Tuning the band gap of ZrHfO4 (Pc) by biaxial strain in the (001) plane

This section determines, by optB88-vdW calculations in VASP 6.6.1, the biaxial strain in the (001) plane for which the band gap of ZrHfO4 (Pc) is 3.922 eV, within 0.008 eV. These calculations used structures relaxed in advance with r2SCAN. Results may be obtained at -1, -0.5, 0, +0.5 and +1 %, but not at intermediate or other settings.

Starting at −1 %, the calculation gives 4.045 eV. At the limit of the range the value obtained was higher than required. The search therefore moves inward to −0.5 %, for which the calculation gives 4.007 eV.

A straight line through the last two runs reaches the target at about +0.62 %. The nearest available setting, +0.5 %, gives 3.927 eV. This result lies within the tolerance, and the search ended.